Finding the strain along [110] under uniaxial stress at which ScN (rock salt) reaches a target uniaxial stress

For ScN (rock salt), which strain along [110] under uniaxial stress brings the uniaxial stress to 3.9 GPa, within 1.0 GPa? We calculate it with PBEsol, using Quantum ESPRESSO. Any run has to use one of -2.4, -1.2, +1.2 and +2.4 %. Settings in between are not available.

The first calculation is at −2.4 %, and it gives −10.2 GPa.
So far the result is too low. The physics helps here: more stretching needs more tensile stress. Following that, we run +1.2 % and obtain 4.6 GPa.
That is inside the tolerance. No further runs are needed.
Between the runs, a setting of about +1.03 % would hit 3.9 GPa exactly.